**Sr2NbBiO6 (P4/mmm): solving for the pressure at a wanted volume per atom**

Calculations with PET-OMAD-S in UPET 0.3.1 were used to find the pressure at which the volume per atom of Sr2NbBiO6 (P4/mmm) is 14.42 Å³, within 0.09 Å³. There are no runs outside 0, 5, 10 and 20 GPa, so intermediate settings cannot be checked.

I began at 0 GPa and got 14.97 Å³.
The last value is too high, and pressure lowers the volume per atom. The next setting is therefore 5 GPa, with a result of 14.36 Å³.
This meets the target within the tolerance. Total: two runs.